## Target Young's modulus in crystals that contain nitrogen

We search 12 crystals that contain nitrogen for a Young's modulus of 384.2 GPa, within 9.0 GPa. One candidate is calculated at a time, with PET-MAD-S 1.6 in UPET 0.3.1.

The following table gives the known formation energy of the candidates. All values are from earlier calculations.

\begin{tabular}{lr}
\hline
candidate & formation energy (eV/atom) \\
\hline
Zr2Hf2C3N (R-3m) & -1.3511 \\
Nb2W2CN (P4mm) & -0.6075 \\
InBN2 (P-4m2) & -0.0877 \\
ScInN2 (P-1) & -1.0635 \\
Hf2Nb3N5 (R-3m) & -1.4809 \\
Hf2TiC2N (I4mm) & -1.4140 \\
ScAlIn4N6 (Cm) & -0.6296 \\
HfTiSiN (R3m) & -1.1720 \\
HfTi4CN4 (Imm2) & -1.8134 \\
MgGa2GeN4 (Pmm2) & -0.6379 \\
Y3CuN (Pm-3m) & -0.7508 \\
MgZn3Si2Sn2N8 (C2) & -0.6304 \\
\hline
\end{tabular}

Earlier results for crystals that contain nitrogen show that those with a higher formation energy mostly have a lower Young's modulus. This guides the choice.

The first candidate is ScAlIn4N6. Its Young's modulus comes out as 161.2 GPa.

This falls short. The next candidate, Hf2Nb3N5, has a lower formation energy of -1.4809 eV/atom. Its result is 274.6 GPa.

Below the target, so we move to a lower formation energy. HfTi4CN4 has -1.8134 eV/atom and gives 387.9 GPa.

This is the crystal the search looked for.